Adjusting pressure to reach a chosen maximum zone-centre phonon frequency without LO shift in WMoO4 (Cm)

The question is at which pressure the maximum zone-centre phonon frequency without LO shift of WMoO4 (Cm) comes to 712 cm⁻¹, within 1 cm⁻¹. The runs use PBE+D3(BJ) in VASP. Calculations can be done at 0, 1.5, 3 and 4.5 GPa and at no other setting.

The first run, at 0 GPa, gives 710 cm⁻¹.

The value from the first run is too low. That run used an extreme setting, so only one direction is left. We take 1.5 GPa next. The result is 716 cm⁻¹. The target 712 cm⁻¹ falls between two neighbouring settings, 0 GPa and 1.5 GPa. Neither result is within the tolerance. The search stops here. The nearest result comes from 0 GPa and is 710 cm⁻¹. Interpolating linearly, the target would be reached at about 0.5 GPa.